# Tuning the volume per atom of Sc3Al2N5 (R-3m) by biaxial strain in the (0001) plane

Calculations with PBE in CP2K were used to determine at which biaxial strain in the (0001) plane the volume per atom of Sc3Al2N5 (R-3m) came to 9.751 Å³, within 0.040 Å³. Runs could be performed only at -4.5, -3, -1.5 and 0 %.

The search began at 0 %, which gave 10.280 Å³.

At this stage the result was too high. It is known that stretching a crystal usually gives it more volume, so the search moved to -3 %. There the value was 9.772 Å³. The result lay within the tolerance of the target, so the search for 9.751 Å³ was complete after two runs.